## Finding the pressure that gives Si3GeC4 (P3m1) a target mean nearest-neighbour distance

Task: find the pressure at which the mean nearest-neighbour distance of Si3GeC4 (P3m1) reaches 1.7896 Å, within 0.0020 Å. Each run calculates the mean nearest-neighbour distance with PBE in VASP. Only the settings 0, 5, 10 and 20 GPa are available for runs.

Starting at 5 GPa, the result is 1.8240 Å. The current value is too high. Since pressure usually brings the atoms closer together, the next run uses 10 GPa, which gives 1.8112 Å.

From a straight line through the last two results, the target lies near 18.4 GPa. At 20 GPa, the closest available setting, the result is 1.7887 Å. The result lies within the tolerance of the target, and the search stops after three runs.